The aim is a lattice parameter c of 15.738 Å (tolerance 0.020 Å) for ZnCd5O6 (P-3m1), to be reached by varying the pressure. Calculations use LDA in CP2K. No setting other than 0, 5, 10 and 20 GPa can be sampled.

We start at 0 GPa and obtain 16.011 Å.

The value obtained so far is too high. It is known that pressure usually shortens the lattice parameters, so the search moves to 10 GPa and obtains 15.744 Å.

The result is close enough to the target of 15.738 Å, so no further runs are needed.